# Shear modulus across crystals that contain carbon: looking for a match to the target

Among 11 crystals that contain carbon, the task is to find one with a shear modulus of 68 GPa, within 5 GPa. Candidates were run with MACE-MPA-0 in MACE, one by one. The formation energy of each candidate is known from earlier calculations and listed below.

| candidate | formation energy (eV/atom) |
|---|---|
| HfNbC2 (Fd-3m) | -0.81 |
| Nb2VCN2 (P-6m2) | -0.65 |
| HfTa3C4 (Pm-3m) | -0.77 |
| LiTiCo6C2 (P4/mmm) | -0.13 |
| ZrHf3Si2C2 (Pm) | -0.37 |
| CaTaB4C4 (P4/m) | -0.07 |
| Ti2W3SiC6 (P-62m) | -0.06 |
| Hf2AlC (P6_3/mmc) | -0.74 |
| TiVSiC (R3m) | -0.60 |
| TiCr2WC2 (P4mm) | -0.35 |
| Zr2Hf2CN3 (P-3m1) | -1.52 |

The choice is guided by earlier results for crystals that contain carbon. In these, crystals with a higher formation energy mostly have a lower shear modulus. The search begins with Nb2VCN2, which gives 104 GPa. Since the value is too high, the next candidate should have a higher formation energy. That is TiCr2WC2, at -0.35 eV/atom, and it yields 144 GPa. The result for TiCr2WC2 moved away from the target, against the rule of thumb, so the formation energy is not all that matters. The search continues. Since the value is too high, the next candidate should have a higher formation energy. That is Ti2W3SiC6, at -0.06 eV/atom, and it yields 31 GPa. A straight line through the last two results puts the target at a formation energy of about -0.15 eV/atom. Of the crystals left, LiTiCo6C2 comes nearest (-0.13 eV/atom), and it gives 76 GPa. That is too high, so a crystal with a higher formation energy comes next: CaTaB4C4, with a formation energy of -0.07 eV/atom. It gives 72 GPa. This crystal meets the target of 68 GPa and is the one we wanted. The search took five runs.